For AlP (zinc blende), we search for the pressure that gives a band gap of 2.266 eV, within 0.005 eV, using G0W0@PBE as implemented in VASP. A relaxation with PBEsol provides the crystal structures used here. We compute this quantity only at 0, 1.5, 3 and 6 GPa.

Starting at 0 GPa, we obtain a value of 2.306 eV. The search starts at one end of the range, where the value turns out too high. The remaining settings all lie on one side, and the run with 1.5 GPa returns 2.279 eV. We continue in the same direction to 6 GPa, because the last step did not go far enough, and obtain 2.198 eV. The runs at 1.5 GPa and 6 GPa enclose the target. A run at 3 GPa, in between, gives 2.252 eV. The neighbouring settings 1.5 GPa and 3 GPa bracket the target of 2.266 eV, yet both results lie outside the tolerance. Setting 1.5 GPa comes closest at 2.279 eV. Linear interpolation between the two places the target near 2.2 GPa.

For reference, the table below gives each run in chronological order.

| pressure (GPa) | band gap (eV) |
|---|---|
| 0 | 2.306 |
| 1.5 | 2.279 |
| 6 | 2.198 |
| 3 | 2.252 |